### Finding the pressure that gives Sr2HfSnO6 (P4/mmm) a chosen band gap

What pressure brings the band gap of Sr2HfSnO6 (P4/mmm) to 2.716 eV? We accept anything within 0.020 eV and find it with PBE calculations in VASP 6.6.1. The list of possible settings is short: 0, 1.5, 3 and 4.5 GPa. Nothing outside that list can be run.

A first run at 0 GPa gives 2.400 eV. Starting at the edge of the available settings gave a value below what we want. Nothing lies past that edge, so the search can only continue inward, with 1.5 GPa. That run gives 2.512 eV. The linear estimate from the last two runs is about 4.2 GPa. We take 4.5 GPa, the nearest setting we have, which gives 2.727 eV. That is within the tolerance of the target, so the search ends here.